Sought: one of 12 crystals that contain aluminium with a band gap of 1.09 eV, within 0.10 eV. Candidates are calculated one at a time with PW91 in FLEUR MaX-R8.1. Structures were relaxed beforehand with PBEsol. For all candidates the mean atomic mass is known and listed below.

```json
[
  {"candidate": "ScAlGaInO6 (R3)", "mean atomic mass (u)": 35.25},
  {"candidate": "LaAl2BiO6 (Fm-3m)", "mean atomic mass (u)": 49.78},
  {"candidate": "Zr3Hf2Al (R32)", "mean atomic mass (u)": 109.61},
  {"candidate": "AlAgAu5Sn (R3m)", "mean atomic mass (u)": 154.80},
  {"candidate": "AlCu6Ge (Pmm2)", "mean atomic mass (u)": 60.11},
  {"candidate": "LuAl2BiO6 (Fm-3m)", "mean atomic mass (u)": 53.39},
  {"candidate": "TaAl2Ni (I4/mmm)", "mean atomic mass (u)": 73.40},
  {"candidate": "Al3As2P (P3m1)", "mean atomic mass (u)": 43.63},
  {"candidate": "Mn2ZnAl (P4/mmm)", "mean atomic mass (u)": 50.56},
  {"candidate": "AlInAsP (Pmm2)", "mean atomic mass (u)": 61.92},
  {"candidate": "TaAlO4 (Cmmm)", "mean atomic mass (u)": 45.32},
  {"candidate": "TaAlPb2O6 (Fm-3m)", "mean atomic mass (u)": 71.83}
]
```

The choice is guided by earlier results for crystals that contain aluminium: a higher mean atomic mass usually comes with a smaller band gap. Starting with LaAl2BiO6 gives a band gap of 2.26 eV. Too high. Next is a crystal with a higher mean atomic mass: TaAl2Ni, at 73.40 u. It gives 0.00 eV. Following a linear estimate, the target should lie at a mean atomic mass of about 62.01 u. No remaining crystal is closer to this than AlInAsP, at 61.92 u. Its result is 1.07 eV. This is within the tolerance, and the search stops at this crystal after three runs.